At which strain along [0001] under uniaxial stress does LaBiO3 (R3c) reach a mean nearest-neighbour distance of 2.296 Å, within 0.001 Å? I worked this out with PBEsol calculations in VASP. The setup allows runs at -1, 0, +1 and +2 %, but not at any other setting.

First I tried 0 % and got 2.287 Å.

With the current value too low, and given that stretching a crystal usually moves its atoms apart, the sensible next step was +2 %. It produced 2.296 Å. With that, the target of 2.296 Å is met within the tolerance, and the search is done.